The task is to find the pressure that brings the density of H3C8NOF2 (P2_1/c) to 2.013 g/cm³, within 0.020 g/cm³. Each run is a calculation with rVV10 in VASP 6.6.1. The choice of setting is limited. A run can be made at 0, 2, 4 and 6 GPa only.

The search starts at 4 GPa, which gives 2.121 g/cm³. So far the result is too high. It is known that pressure raises the density. The search therefore moves to 2 GPa. The value there is 2.017 g/cm³. This is within the tolerance. No further run is needed.